We want the mean nearest-neighbour distance of Al3GaSb3P (Amm2) to come to 2.437 Å, give or take 0.005 Å, by changing the share of Sb replaced by As. Each run is a calculation with PBE in Quantum ESPRESSO 7.5. Only the following settings are available for runs: 0, 33.3, 66.7 and 100 %.

At 0 %, the starting point, the result is 2.545 Å. The result at the extreme setting exceeds the target, which leaves settings on a single side. Of these, 66.7 % is the next to run, and it returns 2.465 Å. The linear estimate from the last two runs is about 90 %. The nearest setting we can use is 100 %, and it yields 2.439 Å. This result is close enough to the target of 2.437 Å, and we stop here after three runs.